Lattice parameter c of RbKBa6 (P-6m2) as a function of share of Ba replaced by Sr

The goal is the share of Ba replaced by Sr at which RbKBa6 (P-6m2) has a lattice parameter c of 7.4373 Å, to within 0.0200 Å. Runs use r2SCAN in the unnamed plane-wave code. The calculations can be run at 0, 16.7, 50, 83.3 and 100 % and at no other settings.

A first run at 16.7 % yields 7.5806 Å.

The result lies above the target. To find the direction, a second run at 0 % follows, giving 7.6624 Å.

The last two runs, joined by a straight line, point to about 46 %. The closest setting we can use is 50 %, giving 7.4420 Å.

This meets the target of 7.4373 Å within tolerance, and the search ends after three runs in total.

For reference, the runs described above are listed here in order of execution.

```
share replaced (%)   c (Å)
16.7                7.5806
0                   7.6624
50                  7.4420
```